The task was to set the thickness of a hydrogen-capped film with (111) faces so that C (diamond) had a band gap of 8.1 eV, within 0.1 eV. Calculations with non-SCC DFTB+LJ in DFTB+ 25.1 answered it. The answer had to come from runs at 4.1, 10.3, 16.5 and 22.6 Å. Those were the only settings allowed.

We started at 16.5 Å. The result was 7.8 eV. The result fell short. We needed a second point, so we ran at 22.6 Å. The value was 7.7 eV. We had gone the wrong way. We turned back and ran at 4.1 Å. It gave 9.1 eV. The runs at 4.1 Å and 16.5 Å bracketed the target. The next run was at 10.3 Å, in between. It gave 8.1 eV. The run at 10.3 Å gave 8.1 eV and met the target. We stopped after four runs.